### Adjusting share of Si replaced by Pb to reach a target distance to the site's neighbours in PtSi (Pnma)

At which share of Si replaced by Pb does PtSi (Pnma) have a distance to the site's neighbours of 2.7034 Å, to within 0.0400 Å? Calculations with PBEsol in the unnamed code are used to answer this. For now, the runs are limited to the settings 0, 6.25, 12.5 and 25 %.

The first run, at 25 %, gives 2.8891 Å.

Starting from an end setting gave a result that is too high. The search therefore proceeds in the one direction left open, to 6.25 %, where the result is 2.7957 Å.

Next comes 0 %, further along the same direction, because the last step was too small. The result is 2.6027 Å.

No available setting gives a result within the tolerance. The target 2.7034 Å falls between the results for 0 % and 6.25 %, two neighbours, and 6.25 % comes closest at 2.7957 Å. Interpolating in a straight line gives about 3.3 %.